Which of 11 crystals that contain phosphorus has an elastic constant C11 of 198.97 GPa, within 6.00 GPa? The elastic constant C11 is calculated with PBEsol in VASP 6.6.1, one candidate at a time. Values of mean nearest-neighbour distance for the candidates are known from earlier calculations and are given in the following table.

```
candidate     structure  mean nearest-neighbour distance (Å)
Ga5As4P             R3m                               2.4192
LiMgP      half-Heusler                               2.5844
Al2BP3             P3m1                               2.1677
YPS4                I-4                               2.1697
InB2P3            I-4m2                               2.0876
Ga2InSb2P         I-4m2                               2.5656
AlGa3PN3           P3m1                               1.9803
Al3AsP2            P3m1                               2.3822
CsAg2PS4          I-42m                               2.3423
Na2Mg2SbP          P4mm                               2.8047
AlBP2              P3m1                               2.0801
```

Previous results show that, for crystals that contain phosphorus, the mean nearest-neighbour distances and elastic constants C11 mostly move in opposite directions: a larger mean nearest-neighbour distance goes with a lower elastic constant C11. The choice was made accordingly.

1. First run, Al2BP3: elastic constant C11 166.55 GPa.
2. The value falls short of the target. A smaller mean nearest-neighbour distance is chosen, that of AlBP2 (2.0801 Å), giving 200.55 GPa.

With this result the search ends, since this crystal is the one being looked for.